The aim here is to find the biaxial strain in the (001) plane at which ZrHfTi2N4 (Cmmm) has a volume per atom of 10.98 Å³, to within 0.03 Å³. The runs were done with PET-OMAD-S in UPET. Calculations are available only at the following settings: 0, +1.5, +3 and +4.5 %.

At 0 %, the starting point, the result is 10.55 Å³. The value so far is too low. Since stretching a crystal usually gives it more volume, the next setting to try is +1.5 %, which gives 10.75 Å³.

From the last two runs, a linear estimate places the target at about +3.2 %. At +3 %, the closest available setting, the result is 10.97 Å³. That is close enough to the target of 10.98 Å³, and the search ends.